The question here is the biaxial strain in the (010) plane at which GeSnSe2 (Pmn2_1) attains a minimum direct gap of 0.87 eV, within 0.01 eV, and it is answered by calculations with rev-vdW-DF2 in VASP. Runs could be performed at -0.8, 0, +0.8 and +1.6 % and at no other settings.

A first calculation at 0 % gives 0.79 eV. Since the value is too low and a single run gives no direction, a second one follows at +1.6 %, yielding 0.87 eV. Since this is within the tolerance of the target value, the search was complete after two runs.